# Matching a required effective hole mass within crystals of three elements

Which of 11 crystals of three elements has an effective hole mass of 0.304 mₑ, to within 0.050 mₑ? Each candidate is calculated in turn with LDA in CP2K.

For reference, the table below lists the minimum direct gap of every candidate from previous calculations.

```
candidate              minimum direct gap (eV)
MgZn3Se4 (P3m1)                           1.34
AlGaS3 (R32)                              1.60
Al3SbAs2 (I-4m2)                          1.27
Al3AsP2 (Imm2)                            1.51
AlBi3O6 (R3)                              2.31
AlGaO3 (C2/m)                             3.66
Mg6Te5Se (P3m1)                           1.78
Si3SnO8 (Cmmm)                            3.65
Tl3BiSe3 (R3m)                            0.55
RbBiS2 (R-3m)                             1.55
TiNiGe (half-Heusler)                     1.36
```

Candidates are picked using a trend seen in earlier results for crystals of three elements, where a larger minimum direct gap mostly goes with a larger effective hole mass. The first calculation, for Si3SnO8, gives an effective hole mass of 1.389 mₑ. Too high, so AlBi3O6 is chosen next for its smaller minimum direct gap of 2.31 eV. Its result is 1.543 mₑ. Contrary to the rule of thumb, AlBi3O6 takes the value further from the target. Evidently the minimum direct gap is not the only factor. As the result is too high, the search moves to a smaller minimum direct gap, choosing Al3SbAs2 (1.27 eV). This gives 0.215 mₑ. On a linear estimate, the target corresponds to a minimum direct gap near 1.34 eV. Among the remaining crystals MgZn3Se4 is closest, at 1.34 eV, and its result is 0.274 mₑ. This is the crystal that matches 0.304 mₑ, so the search finishes here.